The aim is to find, by calculation with PBEsol in Quantum ESPRESSO, the share of Si replaced by Ti for which the lattice parameter c of SiO2 (P3_121) equals 5.4246 Å within 0.0400 Å. Calculations are available at 0, 33.3, 66.7 and 100 % and at no other settings.

The first run, at 33.3 %, gives 5.6754 Å. This is too high. Since a single run does not show in which direction to move, a second run is made at 0 %. It gives 5.4421 Å. With this result inside the tolerance, the search stops here, having taken two runs.